Finding a crystal with a wanted effective electron mass among crystals that contain barium

We calculate the effective electron mass of 12 crystals that contain barium with PBEsol in VASP, one candidate at a time, until one comes within 0.02 mₑ of 0.44 mₑ.

Here is the band gap for each candidate, as found in earlier calculations.

```json
[
  {"candidate": "BaZrS3", "structure": "P3m1", "band gap (eV)": 1.222},
  {"candidate": "Ba8P4H2O", "structure": "I4/mmm", "band gap (eV)": 0.553},
  {"candidate": "BaTeSe", "structure": "Cc", "band gap (eV)": 0.374},
  {"candidate": "BaAlGeH", "structure": "P3m1", "band gap (eV)": 0.672},
  {"candidate": "BaAgTeF", "structure": "P4/nmm", "band gap (eV)": 1.569},
  {"candidate": "Ba2Ca3As2O2", "structure": "I4/mmm", "band gap (eV)": 1.093},
  {"candidate": "Ba2TaBiS6", "structure": "Fm-3m", "band gap (eV)": 0.951},
  {"candidate": "Ba2MgS3", "structure": "P-3m1", "band gap (eV)": 1.859},
  {"candidate": "BaSr3Zr2Sn2O12", "structure": "I4mm", "band gap (eV)": 2.609},
  {"candidate": "Cs2Ba2BrCl5", "structure": "Cmmm", "band gap (eV)": 4.456},
  {"candidate": "Ba3Na3BiP2", "structure": "P-6", "band gap (eV)": 0.454},
  {"candidate": "Ba2WPbO6", "structure": "I4/m", "band gap (eV)": 1.954}
]
```

Among crystals that contain barium, a larger band gap has mostly gone with a larger effective electron mass in earlier results, and the search uses this to choose candidates. Our first calculation is for BaSr3Zr2Sn2O12, with a result of 0.32 mₑ. Below target. Going to a larger band gap, we calculate Cs2Ba2BrCl5 (4.456 eV) and get 0.45 mₑ. The calculation for Cs2Ba2BrCl5 gives 0.45 mₑ, so the target is met. In all, two runs were needed.